**Biaxial strain in the (001) plane required for a target density in BaBiO3 (C2/m)**

This search determines the biaxial strain in the (001) plane that gives BaBiO3 (C2/m) a density of 7.954 g/cm³ within 0.006 g/cm³. Each run is a PBEsol calculation in VASP 6.6.1. Results can be obtained for 0, +0.5, +1 and +1.5 %, and for no setting in between or beyond.

At +1 %, the first calculation gives 7.910 g/cm³.

The last result is too low. Given that stretching a crystal usually lowers its density, the search moves to 0 %. This setting yields 7.992 g/cm³.

From a straight line through the two latest points, the target lies at about +0.46 %. At +0.5 %, the nearest setting, the result is 7.951 g/cm³.

This run is within the tolerance. No further settings are tried.